A target phonon-limited resistivity at 300 K among crystals of space group I4mm

We're looking through 13 crystals of space group I4mm for a phonon-limited resistivity at 300 K of 7 μΩ cm, with a tolerance of 1 μΩ cm. The phonon-limited resistivity at 300 K of each candidate is calculated with PBEsol in the unnamed code as we go. From earlier calculations we already know the Fermi velocity of each candidate:

```
candidate  mean Fermi velocity (×10⁵ m/s)
AlNiAg                              7.275
TaNbMo                              5.282
VSiGe                               4.915
WSiGe                               5.031
SnP                                13.646
TiAlCu                              2.950
SnAs                               13.303
TiWGe                               3.447
SnSb                               12.468
NbWMo                               8.055
TiAlAg                              3.787
TaSiGe                              7.890
TiAlIr                              2.374
```

Because earlier results for crystals of space group I4mm show a higher Fermi velocity mostly paired with a lower phonon-limited resistivity at 300 K, the Fermi velocity guides which candidate to try.

First up is WSiGe, at 15 μΩ cm.

The result exceeds the target, and the search turns to a higher Fermi velocity. The choice is AlNiAg, at 7.275 ×10⁵ m/s, which yields 8 μΩ cm.

That matches 7 μΩ cm, so the search ends here after two runs.